The task is to find the thickness of a film with (110) faces at which RuSi (CsCl type) has a surface energy of 1.60 J/m², to within 0.01 J/m². The surface energy is calculated with PET-OMat-S in UPET 0.3.1. We are restricted to runs at 4.1, 6.2, 8.2 and 10.3 Å.

We start at 4.1 Å. The result is 1.75 J/m².

Next comes 6.2 Å, which gives 1.60 J/m². It is chosen because the first run, made at the extreme setting, gave a value that was too high, so only settings on the opposite side are left to try. The search is therefore complete after two runs, with the result within the tolerance.